Which of these 10 crystals of four elements has a density of 7.10 g/cm³, give or take 0.10 g/cm³? We go through them one by one, computing the density with HISS in the unnamed plane-wave code.

Each candidate's mean atomic mass is already available, as listed here:

```
candidate           mean atomic mass (u)
Li2InSbSe4 (I-4m2)                 70.79
BaTi2PbO6 (Pmm2)                   53.63
Ba2HfTiO6 (P4/mmm)                 59.70
AlGa4InN6 (Cmmm)                   42.06
LiLuRhSb (F-43m)                  101.64
BaCaTi2O6 (Pmm2)                   36.91
CoNi2RuSi8 (R-3m)                  41.84
LiScRhSb (F-43m)                   69.14
Ba3TiTa2O9 (P-3m1)                 64.38
LiYRhSb (F-43m)                    80.13
```

What guides the choice is a trend in earlier results for crystals of four elements: where the mean atomic mass is higher, the density is mostly higher too.

Beginning with BaCaTi2O6, we get a density of 5.10 g/cm³. We're below the target, so we pick Ba3TiTa2O9, whose mean atomic mass of 64.38 u is higher. That gives 8.09 g/cm³. The linear estimate from the last two results is a mean atomic mass of about 55.28 u. Of those left, BaTi2PbO6 is nearest, with 53.63 u, and it comes out at 7.12 g/cm³. So this is the crystal we were looking for.